The question considered here is the biaxial strain in the (0001) plane at which P (R-3m) attains a reflectance at 589 nm of 59.81 %, with a tolerance of 0.10 %. Calculations with rev-vdW-DF2, carried out in VASP 6.6.1, are used to answer it. Calculations are available only at -3, -2, -1 and 0 %.

The search begins at 0 %, where the result is 60.77 %. A value that is too high at the very edge of the range leaves only one direction open. Accordingly, -2 % is tried next, with a result of 58.89 %.

A straight line through the last two runs reaches the target at about -1.0 %. The nearest available setting lies at -1 %, where the result is 59.78 %. The value is thus close enough to the target of 59.81 %, and the search concludes.